# Finding the strain along the line at right angles to a shortest lattice vector under uniaxial stress that gives W2MoS6 (single layer) the wanted band gap

Here we search for the strain along the line at right angles to a shortest lattice vector under uniaxial stress that gives W2MoS6 (single layer) a band gap of 1.729 eV, within 0.006 eV. Each run is a calculation with PBEsol in GPAW. Only the settings 0, +0.8, +1.6 and +2.4 % can be used for the runs, so we have to pick from this list.

The first run, at 0 %, gives 1.850 eV.

Here is what we know so far: the first run used the end of the range, and its value is too high. The remaining settings all lie on one side of it. Trying +1.6 % next, we get 1.775 eV.

The linear estimate from the last two runs is about +2.58 %. The closest setting we can use is +2.4 %, which gives 1.726 eV.

This result is within the tolerance, and we are done after three runs.